The aim is a mean nearest-neighbour distance of 2.181 Å (tolerance 0.001 Å) for WC (WC type), to be reached by adjusting the biaxial strain in the (0001) plane. All runs are carried out with CP2K 2026.2 at the PBE level. Only the settings -3, -2, -1 and 0 % can be used for runs.

A first calculation is made at 0 %, with the result 2.200 Å. Because stretching a crystal usually moves its atoms apart, a value that is too high indicates on which side the search should continue. Accordingly, -1 % is tried next, and 2.191 Å is obtained. From a straight line through the two latest points, the target is expected at about -2.1 %. A run at -2 %, the nearest possible setting, gives 2.181 Å. Agreement with the target within the tolerance is reached, and the search is closed, three runs having been made.